Searching among crystals that contain platinum for a given maximum zone-centre phonon frequency without LO shift

There are 10 crystals that contain platinum to choose from. We want one whose maximum zone-centre phonon frequency without LO shift is 240.1 cm⁻¹, within 9.0 cm⁻¹, and we calculate one candidate at a time with LDA in VASP 6.6.1.

Earlier calculations provide a useful starting point. The table lists the mean nearest-neighbour distance of every candidate.

```json
[
  {"candidate": "ZrPtGe", "structure": "half-Heusler", "mean nearest-neighbour distance (Å)": 2.6420},
  {"candidate": "TiPtSn", "structure": "half-Heusler", "mean nearest-neighbour distance (Å)": 2.6500},
  {"candidate": "Pt6SiGe2", "structure": "P-62m", "mean nearest-neighbour distance (Å)": 2.4643},
  {"candidate": "Be5Pt", "structure": "F-43m", "mean nearest-neighbour distance (Å)": 2.1995},
  {"candidate": "PtSe2", "structure": "CdI2 type", "mean nearest-neighbour distance (Å)": 2.5065},
  {"candidate": "LuPtBi", "structure": "half-Heusler", "mean nearest-neighbour distance (Å)": 2.8281},
  {"candidate": "PtMo", "structure": "P4/mmm", "mean nearest-neighbour distance (Å)": 2.6848},
  {"candidate": "PtMoSi", "structure": "half-Heusler", "mean nearest-neighbour distance (Å)": 2.5297},
  {"candidate": "FePt", "structure": "P4/mmm", "mean nearest-neighbour distance (Å)": 2.6349},
  {"candidate": "PdPtSi2", "structure": "Pmn2_1", "mean nearest-neighbour distance (Å)": 2.4146}
]
```

We can make use of earlier results for crystals that contain platinum. In those, the mean nearest-neighbour distance and the maximum zone-centre phonon frequency without LO shift mostly move in opposite directions, so a larger mean nearest-neighbour distance points to a lower maximum zone-centre phonon frequency without LO shift.

We begin with Be5Pt. Its maximum zone-centre phonon frequency without LO shift comes out as 892.5 cm⁻¹. That is too high, so next we pick a crystal with a larger mean nearest-neighbour distance: PtMo, at 2.6848 Å. It gives 193.2 cm⁻¹. Drawing a straight line through the last two results, we expect the target near a mean nearest-neighbour distance of 2.6523 Å. The closest remaining candidate is TiPtSn at 2.6500 Å, and it gives 222.4 cm⁻¹. The result falls short of the target. So we look for a smaller mean nearest-neighbour distance and take FePt, with 2.6349 Å. Its result is 240.2 cm⁻¹. That is close enough to 240.1 cm⁻¹, and the search ends with this crystal.